At which strain along [1-100] under uniaxial stress does the transverse strain of InGaZnO4 (R3m) reach 0.25 %, within 0.05 %? You answer this with PBE calculations in VASP 6.6.1. For this task, you pick your runs from -1.5, -0.75, +0.75 and +1.5 % and from nothing else.

You start at -1.5 % and obtain 0.52 %. The current value is too high. From physics we know that a crystal that is stretched in one direction usually shrinks across it, so +0.75 % is the sensible next choice. It yields -0.25 %.

A straight line through the last two runs reaches the target at about -0.71 %. The nearest available setting is -0.75 %, which gives 0.26 %. This lies within the tolerance, so the search stops.